### Crystals of three elements screened by formation energy

Here we search 15 crystals of three elements for a formation energy of −0.68 eV/atom. The tolerance is 0.10 eV/atom. We calculate one candidate after the other with HSE06 in the unnamed plane-wave code. From earlier calculations, each candidate has a known mean nearest-neighbour distance. The table collects them.

```
candidate  structure  mean nearest-neighbour distance (Å)
SnPb3O6          R-3                                 2.18
BaNb6O16        Amm2                                 1.95
GeSn4Te5          I4                                 2.97
CoPd5C2           C2                                 1.95
MnCuO2        I4_122                                 1.94
As2SeO2       I4/mmm                                 2.27
TiAl5Ir       P4/mmm                                 2.58
WMoO6           P4/n                                 1.79
MnWO4           P2/c                                 1.88
TaV3C4         Pm-3m                                 2.11
TaMoN         P4/nmm                                 2.15
Cu2GeTe3          Cm                                 2.56
Ti2N2O        I4/mmm                                 1.88
SrTa2O6        P-31m                                 2.05
FeCo2Pb      Heusler                                 2.66
```

Earlier results give us a rule of thumb for crystals of three elements. When the mean nearest-neighbour distance is larger, the formation energy is mostly higher too. This guides which candidate we try.

We begin with GeSn4Te5 and get −0.22 eV/atom. This is too high, so we go to a crystal with a smaller mean nearest-neighbour distance. That is TiAl5Ir, with 2.58 Å. Its result is −0.63 eV/atom. The search is over after two runs: this crystal is the one we were looking for.